The task was to determine at which volume per atom Tl (diamond) has a pressure of 0.0 GPa to within 0.1 GPa. I answered it with revPBE runs in VASP. My runs are restricted to a fixed set of settings, namely 42.381, 44.307, 46.234, 48.16, 50.086, 52.013 and 53.939 Å³.

I began with a run at 53.939 Å³, which gave -0.9 GPa.

The last value was too low. Because a smaller volume means a higher pressure, I chose 48.16 Å³ for the next run, and it gave 0.0 GPa. The result lies within the tolerance of the target, so no further runs are needed.